## Screening crystals that contain silicon for a wanted elastic constant C13

Among 12 crystals that contain silicon, which one has an elastic constant C13 of 26.7 GPa, within 3.0 GPa? We calculate the elastic constant C13 one candidate at a time with PET-MAD-S 1.6 in UPET.

The earlier calculations give us the formation energy of every candidate, as the table shows:

```
candidate,formation energy (eV/atom)
Ti2CuAuSi4 (P-4m2),-0.369
TiW2Si5Ge (I4mm),-0.293
Sc2AgSiN4 (P-6m2),-0.900
Si5Ge2C3 (R3m),0.248
Si5Sn3C6 (R3m),0.776
La2Pd3IrSi4 (P4mm),-1.009
SiSnPb3 (R3m),0.292
BaAl4Si3 (P4/mmm),-0.145
Si8GeSnC10 (R3m),-0.094
HfSi4C5 (I-4),-0.248
Si3Sn (P3m1),0.154
Ti4SiC3 (P6_3/mmc),-0.994
```

Earlier results for crystals that contain silicon show that a higher formation energy mostly goes with a lower elastic constant C13, and we use that to pick the next candidate. First up is Si8GeSnC10, which gives 57.8 GPa. The value lies above the target. A crystal with a higher formation energy should help, so SiSnPb3 (0.292 eV/atom) is next, giving 26.5 GPa. That matches the target of 26.7 GPa, so this is the crystal the search was after.